The target is a density of states near the Fermi level of 0.25 states/eV per atom, within 0.02 states/eV per atom, among 9 crystals of space group P6_3/mmc that contain tin. Each candidate is calculated in turn with PBE, using GPAW 26.7.0. All structures were first relaxed with PBEsol. The mean atomic mass of each candidate is already known:

```
candidate  mean atomic mass (u)
Sn                          119
Nb2SnC                       79
Mg3Sn                        48
Al3Sn                        50
Hf2SnC                      122
Mo3Sn                       102
Cu3Sn                        77
V3Sn                         68
Pt2Sn3                      149
```

Earlier results for crystals of space group P6_3/mmc that contain tin show that those with a higher mean atomic mass mostly have a lower density of states near the Fermi level. This guides the choice among the candidates.

1. Al3Sn comes first. Its density of states near the Fermi level is 0.51 states/eV per atom.
2. Since the result exceeds the target, Cu3Sn follows, its mean atomic mass being higher at 77 u. The result is 0.25 states/eV per atom.

After two runs, Cu3Sn is found to meet the target with a result of 0.25 states/eV per atom.